Search over strain along [010] under uniaxial stress for the wanted density of Si3Ge5Sn2 (Imm2)

We want the strain along [010] under uniaxial stress at which the density of Si3Ge5Sn2 (Imm2) comes to 4.685 g/cm³, give or take 0.008 g/cm³, and we are finding it with r2SCAN in VASP. Only -1.5, 0, +1.5 and +3 % are open to us as settings for the runs.

We started at 0 % and got 4.748 g/cm³. So far the result is too high. Since stretching a crystal usually lowers its density, we moved to +1.5 % next, and that gave 4.706 g/cm³. The value moved toward the target but fell short, so the next run is further along, at +3 %, giving 4.665 g/cm³. The search ends without a match. The target of 4.685 g/cm³ falls between the results for +1.5 % and +3 %, two neighbouring settings, yet both miss the tolerance. +3 % comes closest at 4.665 g/cm³, and interpolating linearly puts the target at roughly +2.3 %.